The strain along [001] under uniaxial stress is to be found at which TiO2 (P4_2/mnm) has a band gap of 1.865 eV, within 0.004 eV. Calculations are done with revPBE in Quantum ESPRESSO 7.5. Only the settings 0, +1, +2 and +3 % can be used for runs.

The first run is made at 0 %. Result: 1.896 eV.

An extreme setting was used first and produced a result above the target. Only one side of the range is left to search. +2 % gave 1.833 eV.

The last two runs, joined by a straight line, point to about +1.0 %. At +1 %, the nearest available, 1.864 eV is obtained.

With this, the target of 1.865 eV is matched within the tolerance. The search ends here.